We sought, among 14 crystals that contain tungsten, one with a formation energy of -0.23 eV/atom, within 0.04 eV/atom. The formation energy was calculated for one candidate at a time, using PET-OMAD-S in UPET 0.3.1.

For each candidate, the table below lists the mean nearest-neighbour distance from earlier calculations.

```
candidate         mean nearest-neighbour distance (Å)
WMo2 (Cmcm)                                    2.7148
HfWCN (P31m)                                   2.2051
WMoSi4 (P4/mmm)                                2.5925
W2Si3Ge (Aem2)                                 2.5983
V4W3 (I4/mmm)                                  2.6237
TiTa4WC6 (P3m1)                                2.1927
TiW (P3m1)                                     2.7369
Ti3Zn4W3 (Amm2)                                2.4578
ZnPdW6 (P4/mmm)                                2.7658
WMo3N4 (P-6m2)                                 2.1406
Zr2VWN4 (Cm)                                   2.1422
TiAl2W5 (P-4m2)                                2.5448
TiW7 (Pm-3)                                    2.5816
Ta3W3B2P2 (Amm2)                               2.3276
```

Guided by earlier results for crystals that contain tungsten, candidates were chosen on the basis that a larger mean nearest-neighbour distance mostly goes with a higher formation energy among them. The first candidate, TiTa4WC6, gives a formation energy of -0.61 eV/atom. With the value below the target, we turned to Ti3Zn4W3, whose mean nearest-neighbour distance is larger at 2.4578 Å, giving 0.10 eV/atom. From the last two results, a straight line meets the target at a mean nearest-neighbour distance of roughly 2.3346 Å. Among those left, Ta3W3B2P2 is nearest with 2.3276 Å, and its result is -0.49 eV/atom. With the results in hand and the search rule applied, the wanted crystal is expected to have a mean nearest-neighbour distance between 2.3276 Å and 2.4578 Å. Among the candidates not yet tried, none lies in that range, and the search therefore ends here. The closest value was found for Ta3W3B2P2, namely -0.49 eV/atom.